**Selection of crystals of space group C2/m by maximum zone-centre phonon frequency without LO shift**

The objective is to find, among 11 crystals of space group C2/m, a crystal whose maximum zone-centre phonon frequency without LO shift is 682.65 cm⁻¹ within 20.00 cm⁻¹. Each candidate is calculated separately with r2SCAN in the unnamed plane-wave code. The table below lists the known mean atomic mass for each candidate.

```
candidate,mean atomic mass (u)
In2O3,56
Sr4SnPbO8,57
Al2O3,20
Sc3In2N5,43
Ti2SiGe,49
Sc4AlN5,28
SiSn3O8,43
YSc4N5,34
Mg2ZnC3N6,20
Ga2O3,37
WAs2,111
```

Within crystals of space group C2/m, earlier results show a lower maximum zone-centre phonon frequency without LO shift for most of those with a higher mean atomic mass. This serves as a guide in choosing among the candidates.

A first calculation, for YSc4N5, gives 628.84 cm⁻¹.

Since the result falls short of the target, the next candidate should have a lower mean atomic mass. This is Sc4AlN5 (28 u), which gives 672.63 cm⁻¹.

The crystal sought has thus been found after two runs.